**Finding the biaxial strain in the (010) plane at which Sc2SiGeO7 (Cm) reaches a given density**

Consider Sc2SiGeO7 (Cm). Calculations with PBE in Quantum ESPRESSO 7.5 are used to find the biaxial strain in the (010) plane at which its density equals 3.687 g/cm³, to within 0.004 g/cm³. In this exercise the calculations can be carried out only at the settings 0, +0.8, +1.6 and +2.4 %, so the answer must be chosen from among these values.

We begin at 0 % and obtain 3.716 g/cm³. At this stage the value is too high. It is known that stretching a crystal usually lowers its density, and so the setting +1.6 % should bring the value closer to the target. The run gives 3.662 g/cm³. The straight line through the two latest runs meets the target at about +0.86 %. Taking the nearest available setting, +0.8 %, we find 3.689 g/cm³. The result lies within the tolerance, and the search for 3.687 g/cm³ is complete after three runs.